**Searching crystals of space group P-6m2 that contain iodine for a target density of states near the Fermi level**

Among 12 crystals of space group P-6m2 that contain iodine, we seek one whose density of states near the Fermi level is 0.850 states/eV per atom within 0.030 states/eV per atom, calculating candidates one by one with LDA in GPAW 26.7.0. Geometries come from a separate, earlier relaxation with rev-vdW-DF2. The search can draw on the mean atomic mass, which is known for every candidate:

| candidate | mean atomic mass (u) |
|---|---|
| MoPI | 84.6 |
| RuWP2I2 | 100.1 |
| WMoSb2I2 | 129.5 |
| WSbI | 144.2 |
| In2SbI | 119.6 |
| WMoBi2I2 | 158.6 |
| WBiI | 173.2 |
| Al2PI | 53.0 |
| Al2SbI | 75.7 |
| WMoAs2I2 | 113.9 |
| WAsI | 128.6 |
| TaWP2I2 | 113.4 |

Within crystals of space group P-6m2 that contain iodine, those with a higher mean atomic mass have mostly shown a higher density of states near the Fermi level in earlier results, and the selection follows this rule.

The search opens with WMoAs2I2, at 0.961 states/eV per atom.

Since the result exceeds the target, the next choice is RuWP2I2, whose mean atomic mass of 100.1 u is lower. It yields 0.796 states/eV per atom.

Joining the last two points by a straight line gives about 104.6 u as the mean atomic mass for the target. Among those left, TaWP2I2 at 113.4 u is nearest, with a result of 0.832 states/eV per atom.

This is the crystal that matches 0.850 states/eV per atom, found after three runs.